**Searching among point defects in crystals that contain sulfur for a crystal with a chosen change in volume per atom**

Target for this search: a change in volume per atom of 2.208 %, within 0.060 %, among 8 point defects in crystals that contain sulfur. Candidates are calculated in turn with rVV10 in the unnamed plane-wave code. Listed here is distance to the site's neighbours for the candidates, as found in earlier calculations.

| candidate | crystal structure | defect | mean distance to neighbours (Å) |
|---|---|---|---|
| InSbTe2S | R3m | Br-doped, cell of 35 atoms | 3.1567 |
| Zr4Te3Se3S2 | P3m1 | I-doped, cell of 36 atoms | 3.0196 |
| Zr2TiSe4S2 | P3m1 | Nb-doped, cell of 36 atoms | 2.6485 |
| GeS | Pnma | Cu-doped, cell of 32 atoms | 2.2338 |
| GaS | R-3m | Hg-doped, cell of 28 atoms | 2.6149 |
| Hf3Te4S2 | P3m1 | I-doped, cell of 36 atoms | 2.9827 |
| In2SeS | P6_3mc | P-doped, cell of 32 atoms | 2.5541 |
| Mo2TeSeS2 | P3m1 | Bi-doped, cell of 36 atoms | 2.9078 |

The choice of candidates draws on earlier results for point defects in crystals that contain sulfur, in which those with a larger distance to the site's neighbours mostly show a larger change in volume per atom.

The first candidate is Cu-doped GeS, with a change in volume per atom of -0.386 %. Too low. Next is I-doped Hf3Te4S2, whose distance to the site's neighbours of 2.9827 Å is larger, with a result of -0.111 %. The value lies below the target. A candidate with a larger distance to the site's neighbours is needed. Br-doped InSbTe2S, at 3.1567 Å, gives 2.222 %. Being within the tolerance, this crystal concludes the search.